The question here is which of 12 crystals that contain niobium has a formation energy of -3.324 eV/atom, within 0.100 eV/atom. The formation energy was calculated with MACE-MPA-0 in MACE, for one candidate at a time. Below, the candidates are listed together with their mean nearest-neighbour distance from earlier calculations.

| candidate | structure | mean nearest-neighbour distance (Å) |
|---|---|---|
| Ta3Nb3C4N2 | Pm | 2.14 |
| Hf2TiNbO8 | P2 | 2.02 |
| BaNaCeNbO6 | F-43m | 2.24 |
| Nb2NiRuSi2 | R-3m | 2.47 |
| NbReGe4 | C2/m | 2.72 |
| TiTaNb2Re4 | P2_1/m | 2.69 |
| Ta5Nb3N8 | Amm2 | 2.21 |
| Hf2TiNbSi4 | Pmmm | 2.63 |
| Ta3Nb3As4C2 | P-3m1 | 2.47 |
| HfTi3Nb2N6 | P3m1 | 2.17 |
| Ta5NbN3 | Cm | 2.16 |
| NaScNb2O6 | P4/mmm | 2.15 |

Earlier results for crystals that contain niobium show that those with a larger mean nearest-neighbour distance mostly have a higher formation energy. We use this to guide the choice of candidates. Starting with Ta5Nb3N8, we obtain a formation energy of -1.097 eV/atom. Since the result is too high, we moved to a smaller mean nearest-neighbour distance and calculated Hf2TiNbO8 (2.02 Å), obtaining -3.300 eV/atom. This crystal satisfies the target of -3.324 eV/atom, which ends the search.